Which of 11 crystals that contain lutetium has a volume per atom of 11.94 Å³, within 0.40 Å³? Candidates are calculated one at a time, using PW91 in SIESTA 5.4.2. Each candidate's mean atomic mass is listed below. No calculation is needed for it.

```
candidate   structure  mean atomic mass (u)
LuH2         fluorite                 59.00
LaLuO3           R-3c                 72.38
Ba2LuCu3O6     P4/mmm                 61.36
LuGaIn2        P4/mmm                118.58
LuSc2BiO6         R32                 56.99
LiLuO2       I4_1/amd                 53.48
LuNbO4           P2_1                 55.31
LuAlIn2        P4/mmm                107.90
LuIn2Ge        P4/mmm                119.31
Lu2O3            Ia-3                 79.59
Lu2MgAl       Heusler                100.31
```

For crystals that contain lutetium, mean atomic mass and volume per atom tend to rise together. Earlier results show a higher mean atomic mass mostly paired with a larger volume per atom. This steers the choice.

The first candidate is LuGaIn2. Its volume per atom comes out at 22.71 Å³. The value lies above the target. A candidate with a lower mean atomic mass is needed. Ba2LuCu3O6, at 61.36 u, gives 15.07 Å³. Too high. LiLuO2, with a lower mean atomic mass of 53.48 u, comes next. It yields 12.18 Å³. This is the crystal sought. The search ends.